This experiment determines, with rigid-ion Morse in LAMMPS, the pressure at which GeO2 (rutile) has a volume per atom within 0.020 Å³ of 9.241 Å³. No setting other than 0, 5, 10 and 15 GPa can be used in the runs.

Run 1, at 10 GPa, gives 9.099 Å³. At this stage the result is too low, and pressure lowers the volume per atom. Setting 0 GPa is therefore run next. It gives 9.404 Å³. On a linear estimate the target lies at about 5.3 GPa. Of the settings available, 5 GPa is nearest. It gives 9.244 Å³. The value is within the tolerance, which ends the search after three runs.